# Selecting from crystals of three elements by volume per atom

Exercise: search 10 crystals of three elements for a volume per atom of 20.5 Å³. The tolerance is 0.5 Å³. We calculate one candidate at a time with PBE in VASP 6.6.1.

The table below gives the known mean atomic mass of every candidate.

| candidate | mean atomic mass (u) |
|---|---|
| PdWSe4 (P-6m2) | 101.02 |
| Mg2BeS3 (P-62m) | 25.63 |
| KZnF3 (Cm) | 32.29 |
| Mg2ZnS3 (Cmc2_1) | 35.03 |
| VRu2Si6 (Fm-3m) | 46.84 |
| Sc2GaAs3 (R-3m) | 64.07 |
| AlIn2As3 (Cmc2_1) | 80.23 |
| CsBa3C3 (Pm-3m) | 82.99 |
| AgAu3P (Pm-3m) | 145.95 |
| B3C2Br (P4mm) | 22.73 |

Earlier results for crystals of three elements show a trend. Those with a higher mean atomic mass mostly have a larger volume per atom. We use this to guide the choice.

The first candidate is Mg2BeS3. Its volume per atom comes out as 19.0 Å³. This is too low. So we choose a crystal with a higher mean atomic mass: KZnF3, with 32.29 u. It gives 14.1 Å³. For KZnF3, the value went the wrong way. So the mean atomic mass does not fully determine the outcome. The search goes on. We are below the target. We therefore move to a higher mean atomic mass. The candidate Sc2GaAs3 has 64.07 u and gives 20.7 Å³. The result agrees with the target 20.5 Å³ within the tolerance. The search ends with this crystal after three runs.